Which of these 9 crystals that contain titanium has a formation energy of −1.9432 eV/atom, within 0.1000 eV/atom? The formation energy is calculated with LDA in VASP, one candidate at a time.

The table below lists the mean nearest-neighbour distance of each candidate, taken from earlier calculations.

```
candidate  structure  mean nearest-neighbour distance (Å)
HfTiPb2O6       Pmm2                               2.0295
Ba4TiSnO8       C2/m                               2.1848
TiSi3Ge4       P-43m                               2.4090
KLaTi2O6      P4/mmm                               2.0739
Ti4CN3          Cmmm                               2.0948
HfTiVN3         P3m1                               2.1009
Ti3InN4        Pm-3m                               2.1530
ScTi6V         P-6m2                               2.8007
ZrTi3Si4          Pm                               2.4832
```

As a guide, earlier results show that crystals that contain titanium with a larger mean nearest-neighbour distance mostly have a higher formation energy.

A first calculation for TiSi3Ge4 yields a formation energy of 0.2401 eV/atom.

That is too high, so the next candidate has a smaller mean nearest-neighbour distance: HfTiPb2O6, with 2.0295 Å. It gives −2.7952 eV/atom.

From a straight line through the last two points, the target corresponds to a mean nearest-neighbour distance of roughly 2.1360 Å. Among the remaining crystals, Ti3InN4 with 2.1530 Å comes closest. It gives −1.3827 eV/atom.

A linear estimate based on the last two results gives a mean nearest-neighbour distance of about 2.1040 Å. Since HfTiVN3 is nearest among those left, at 2.1009 Å, it is calculated next and gives −1.8979 eV/atom.

This is the crystal that was being looked for, so the search ends here.